**Finding the thickness of a film with (001) faces that gives BaF2 (Pnma) a chosen electron affinity**

This section searches for the thickness of a film with (001) faces that gives BaF2 (Pnma) an electron affinity of 1.4 eV, within 0.1 eV, using PBE in the unnamed plane-wave code. The available settings are 4, 8, 12 and 16 Å. Calculations at any other setting cannot be requested.

The first run, at 12 Å, gives 1.0 eV.

This is below the target, and one run does not show which way to go, so a second run is made at 4 Å. It gives 1.4 eV. This meets the target within the tolerance, and the search is complete after two runs.